Selecting from crystals that contain titanium by their formation energies

The aim of this search is to find which of 11 crystals that contain titanium has a formation energy of −2.4124 eV/atom, within 0.0900 eV/atom. The formation energy is calculated with PBE in CP2K for one candidate at a time. The following table collects the mean nearest-neighbour distance of every candidate, taken from earlier calculations.

| candidate | mean nearest-neighbour distance (Å) |
|---|---|
| Ti4SiGe3 (Pmm2) | 2.6114 |
| Ti3NbSi4 (Pmmm) | 2.6052 |
| Ti3VSi3Ge (Pm) | 2.4860 |
| Ti3Pt3SiGe2 (I-4m2) | 2.5739 |
| Ti2NbMoC4 (P2/m) | 2.1749 |
| ZrTiGe2 (Pmma) | 2.7231 |
| TiW2 (CdI2 type) | 2.7338 |
| TiPbN2 (P-6m2) | 2.2481 |
| TiSnSe4 (Imma) | 2.6213 |
| CaTi2PbO6 (Pmm2) | 1.9794 |
| ZrTiPb2O6 (P4mm) | 2.0764 |

For crystals that contain titanium, it is known from earlier results that the mean nearest-neighbour distance and the formation energy mostly rise together: those with a larger mean nearest-neighbour distance tend to have a higher formation energy. This served as a guide in choosing. The first calculation is made for Ti3VSi3Ge and gives −0.6100 eV/atom. As this is above the target, the next candidate is CaTi2PbO6, whose mean nearest-neighbour distance of 1.9794 Å is smaller. Its calculation yields −2.7163 eV/atom. The last two results define a straight line that reaches the target at a mean nearest-neighbour distance of about 2.0525 Å. Of the candidates not yet calculated, ZrTiPb2O6 (2.0764 Å) is closest, and its result is −2.3896 eV/atom. Since this lies within the tolerance, the crystal in question is the one sought, and the search stops after three runs.